# Searching over the biaxial strain in the (001) plane for a wanted density in CdCu2SnTe2S2 (Fmm2)

We look for the biaxial strain in the (001) plane that brings the density of CdCu2SnTe2S2 (Fmm2) to 5.444 g/cm³ (tolerance 0.006 g/cm³), calculating with r2SCAN in the unnamed code. The choice is limited to 0, +1, +2 and +3 %. Settings in between can't be run.

A first run at +3 % comes out at 5.411 g/cm³. The value so far is too low. Since stretching a crystal usually lowers its density, the next setting to try is +1 %. It gives 5.482 g/cm³.

Drawing a straight line through the last two results gives roughly +2.1 %. The nearest setting we can use is +2 %, and it gives 5.445 g/cm³. That is within the tolerance, so the search stops here.